### Search over thickness of a film with (10-10) faces for a wanted mean nearest-neighbour distance of Ti2GaC (P6_3/mmc)

The question was which thickness of a film with (10-10) faces gave Ti2GaC (P6_3/mmc) a mean nearest-neighbour distance of 2.1908 Å, within 0.0030 Å. It was answered with calculations using SevenNet-l3i5 in SevenNet. Only the settings 5.3, 7.9, 10.5 and 13.2 Å were available for the runs.

A first calculation was made at 10.5 Å. The result was 2.2510 Å. Being too high, the first result alone did not indicate which way to move. A second run at 7.9 Å gave 2.2406 Å. The last step had gone the right way but not far enough, so the next run was made at 5.3 Å, further on. It gave 2.1913 Å. This met the target: at 5.3 Å the value was 2.1913 Å, after three runs in total.